Using r2SCAN in GPAW 26.7.0, we calculate the minimum direct gap of 14 crystals that contain sulfur, one at a time, until we find one at 3.4 eV within 0.1 eV. All calculations start from crystal structures relaxed with PBEsol. Here is the mean atomic mass of each candidate, known before the search begins.

```
candidate,mean atomic mass (u)
MgTiSb2S6 (R3),50.81
NaBiS2 (R-3m),74.02
PdPtSe2S2 (P2_1/c),87.26
K4SnS4 (P-43m),44.82
YPS4 (I-4),41.35
LiYS2 (R-3m),39.99
Cd3Te2S (I-4m2),104.08
MgHgS2 (P-4m2),72.25
GePbSeS (R3m),97.72
GeSnSeS3 (P1),61.08
Ag3AsS3 (R3c),70.67
BaMgS2 (R-3m),56.44
Sc2GeS4 (I-4m2),41.54
MgTiBi2S6 (R3),68.25
```

For crystals that contain sulfur, earlier results point to an opposite trend: a higher mean atomic mass mostly means a smaller minimum direct gap. That trend guides our choice. Starting with Ag3AsS3, we find a minimum direct gap of 1.7 eV. We are too low, which points to a crystal with a lower mean atomic mass. With 39.99 u, LiYS2 fits, and it gives 3.3 eV. This crystal matches the target of 3.4 eV, so the search ends after two runs.